### Volume per atom of Al4GaAs3P2 (Imm2) as a function of share of As replaced by Sb

At which share of As replaced by Sb does Al4GaAs3P2 (Imm2) reach a volume per atom of 21.90 Å³, within 0.20 Å³? Runs with HSE06 in VASP 6.6.1 answer this. We can compute at 0, 16.7, 66.7, 83.3 and 100 %, and at no setting in between.

Run 1: 100 %, result 25.43 Å³.

Too high on the first run, which already used an extreme setting. The search can only continue on the opposite side. 83.3 % gives 24.78 Å³.

The last two runs put the target at about 9 % on a straight line. The closest setting, 16.7 %, gives 22.33 Å³.

A straight line through the last two runs reaches the target near 5 %. Nearest available setting 0 % gives 21.83 Å³.

The target is met within tolerance after four runs. No further runs.